For Al3As2P (Imm2), the pressure is to be found at which the lattice parameter a equals 3.9228 Å within 0.0050 Å. Runs are made with GFN1-xTB in tblite 0.8.0. Only the settings 0, 1.5, 3 and 6 GPa can be used for runs.

The first run, at 0 GPa, gives 3.9343 Å.

A value that is too high has been obtained up to this point. Given that pressure usually shortens the lattice parameters, the next run is made at 3 GPa. The result is 3.8829 Å.

The target lies between the results at 0 GPa and 3 GPa, so 1.5 GPa is tried next. It gives 3.9073 Å.

Between the neighbouring settings 0 GPa and 1.5 GPa no further setting is available, and the target of 3.9228 Å falls between their results. Neither result is within the tolerance. The best approximation is 3.9343 Å, obtained at 0 GPa. By interpolation along a straight line, the target would be reached at about 0.6 GPa.

All runs are summarised in the following table, in chronological order.

\begin{tabular}{lr}
\hline
pressure (GPa) & a (Å) \\
\hline
0 & 3.9343 \\
3 & 3.8829 \\
1.5 & 3.9073 \\
\hline
\end{tabular}